The target is a density of states near the Fermi level of 1.360 states/eV per atom for YCo5 (P6/mmm), with a tolerance of 0.008 states/eV per atom. The setting varied is the share of Co replaced by Fe. Each run uses PBEsol in Quantum ESPRESSO. The set of possible settings was limited to 0, 3.33, 6.67 and 10 %.

We begin at 0 %. The result is 1.376 states/eV per atom.
Since the first setting lies at one end of the range, a result that is too high leaves only one side open. The search moves to 3.33 %. This run gives 1.335 states/eV per atom.
The settings 0 % and 3.33 % are neighbours, and their results bracket the target of 1.360 states/eV per atom. Both results miss the tolerance. The closest result, 1.376 states/eV per atom, comes from 0 %. Interpolating linearly between the two gives an estimate of about 1.3 %.